The aim is to find which of 8 crystals of space group Immm that contain carbon has a formation energy of −0.936 eV/atom, within 0.040 eV/atom. The formation energy is calculated with r2SCAN in the unnamed code, one candidate at a time.

Earlier calculations give the mean nearest-neighbour distance of each candidate, as listed in the following table.

| candidate | mean nearest-neighbour distance (Å) |
|---|---|
| Ti3CN2 | 2.12 |
| ZrTa6C7 | 2.23 |
| Zr3CN2 | 2.30 |
| Sc3RuC4 | 1.88 |
| Li3RuC4 | 1.75 |
| Hf3CN2 | 2.27 |
| Ti2TaC3 | 2.18 |
| Hf2Ta3C5 | 2.24 |

The choice is guided by earlier results for crystals of space group Immm that contain carbon, in which a larger mean nearest-neighbour distance was mostly accompanied by a lower formation energy. The search begins with ZrTa6C7, and the calculation gives −0.795 eV/atom. Since the result is above the target, a crystal with a larger mean nearest-neighbour distance is chosen next. This is Hf3CN2, whose mean nearest-neighbour distance is 2.27 Å, and its result is −1.704 eV/atom. A straight line fitted to the previous two results reaches the target at a mean nearest-neighbour distance of about 2.24 Å. Of those not yet calculated, Hf2Ta3C5 (2.24 Å) comes nearest and yields −0.926 eV/atom. Since this result is within the tolerance of the target value, the search among the candidates is complete.